Aim of this series: the share of Si replaced by As giving Ti2Si3Ge (C2) a distance to the site's neighbours of 2.716 Å within 0.002 Å, found from runs with PET-OMAD-S in UPET. We could run the calculations at 0, 5.56, 8.33 and 16.67 %, and at no other settings.

A first calculation at 5.56 % gave 2.709 Å. Since the value was too low and one run gave no direction, the next run was placed at 16.67 %. Result: 2.717 Å. The search ended here, since the result was inside the tolerance. Total: two runs.